Among 13 crystals of two elements, we seek one whose minimum direct gap is 1.850 eV, within 0.200 eV. Calculations with PBE+rVV10L in VASP 6.6.1 check the candidates one at a time. These calculations start from structures that were already relaxed with PBEsol. We already know the mean atomic mass of all candidates. Here it is.

```
candidate,mean atomic mass (u)
Si2Ge (C2/m),43
ZnSe (wurtzite),72
P2Se5 (Fdd2),65
BeSe (zinc blende),44
SiC3 (R3m),16
Ta2O5 (Cmmm),63
SnO2 (rutile),50
SbO2 (C2/c),51
Cu2O (Pn-3m),48
Al2O3 (C2/m),20
CdS2 (Pa-3),59
SiO2 (I4/mmm),20
SiGe3 (Cm),61
```

The choice follows a trend seen in earlier results for crystals of two elements. In these crystals, the minimum direct gap mostly falls as the mean atomic mass rises. A higher mean atomic mass usually means a smaller minimum direct gap.

The first candidate is P2Se5. Its minimum direct gap comes out at 0.522 eV.

That is too low. So the next crystal should have a lower mean atomic mass. We pick BeSe, with 44 u. It gives 4.314 eV.

A linear estimate puts the ideal mean atomic mass at about 58 u. Among those left, CdS2 is nearest with 59 u. It gives 1.442 eV.

To bring the value up, we need a lower mean atomic mass. SbO2 has 51 u and gives 2.341 eV.

The search has not found the crystal it was after. Its mean atomic mass should be between 51 u and 59 u, judging by the results so far and by the rule that steered the search. None of the candidates not yet tried lies there. The nearest result was for CdS2, at 1.442 eV.